## Selection of a crystal by band gap from crystals of four elements

Among 8 crystals of four elements, one with a band gap of 2.31 eV, within 0.09 eV, was sought. Candidates were calculated one after another with LDA in ABINIT. The geometries came from an earlier relaxation with r2SCAN. Known values of the mean atomic mass for the candidates were as follows.

| candidate | mean atomic mass (u) |
|---|---|
| GaInSb2N4 (Pm) | 60.5 |
| K2TaNbO6 (Amm2) | 44.8 |
| Cs2Pb2Br3Cl3 (Pmm2) | 102.6 |
| CaTiPb2O6 (P4mm) | 59.8 |
| Al4As2PN (R3m) | 37.8 |
| Si3Ge2SnN8 (Pm) | 32.9 |
| ScAl2B5N8 (Cm) | 16.6 |
| ScNb2AlO8 (C222) | 32.1 |

Earlier data on crystals of four elements linked a higher mean atomic mass with a smaller band gap in most cases. This relation, limited to crystals of four elements, directed the search. The first calculation, for GaInSb2N4, returned 0.00 eV. Too low. A lower mean atomic mass was sought, and ScNb2AlO8, at 32.1 u, gave 1.86 eV. The result lay below the target. The next candidate, ScAl2B5N8, had a lower mean atomic mass (16.6 u) and gave 2.27 eV. This crystal met the target, so the search stopped here.